The question here is at which strain along [0001] under uniaxial stress the density of W4MoN5 (P-6m2) reaches 14.82 g/cm³, within 0.01 g/cm³. I answered it with PET-OMAD-S calculations in UPET. The calculations can only be done at 0, +1, +2 and +3 %.

I started at 0 %. This gives 14.87 g/cm³.

So far the result is too high. Since stretching a crystal usually lowers its density, the next setting should be +1 %. The run with +1 % gives 14.82 g/cm³.

This value is close enough to 14.82 g/cm³. No further runs are needed.